Which of 9 films with (11-20) faces has an ionisation energy of 5.8 eV, within 0.1 eV? The ionisation energy is calculated for one candidate at a time. The calculations use r2SCAN in GPAW.

Earlier calculations give the band gap of each candidate. The table lists them.

```
candidate          crystal structure    film  band gap (eV)
MgSiO3(11-20)                    R3c   9.7 Å          4.445
Mg3HgSe2S2(11-20)               P3m1   6.2 Å          2.512
BaAgAs(11-20)               P6_3/mmc   9.1 Å          0.674
Zn3Te2Se(11-20)                 P3m1   4.3 Å          2.894
RbAsF6(11-20)                    R-3  11.4 Å          6.500
HfSiC2(11-20)                    R3m   9.8 Å          1.032
InAgSe2(11-20)                  P3m1   8.6 Å          1.068
ZnCdSe2(11-20)                  P3m1  12.4 Å          1.904
Li2HCl(11-20)                   R-3m   5.0 Å          3.955
```

Among films with (11-20) faces, a larger band gap mostly goes with a higher ionisation energy. Earlier results show this. We use it to pick the next candidate.

Mg3HgSe2S2(11-20) is calculated first. The result is 6.1 eV. The value is too high. The next crystal, InAgSe2(11-20), has a smaller band gap: 1.068 eV. It gives 5.7 eV. That is close enough to 5.8 eV. So this crystal is the answer. It took two runs.